A search over the share of Si replaced by Ge for a chosen refractive index of SiC (zinc blende)

This search aims to find the share of Si replaced by Ge at which SiC (zinc blende) attains a refractive index of 2.774, to within 0.008, using PBEsol calculations in VASP. Only the settings 25, 50, 75 and 100 % were available for the calculations, and any answer must be drawn from them.

We begin at 75 %, which yields 2.791.
This is too high, and a single run does not show which way to go, so a second run is made at 50 %. It gives 2.753.
The search ended without a match. The target of 2.774 lies between the results for 50 % and 75 %, which are adjacent among the available settings, yet both miss it by more than the tolerance. The nearest result is 2.791, for 75 %, and linear interpolation places the target at about 64 %.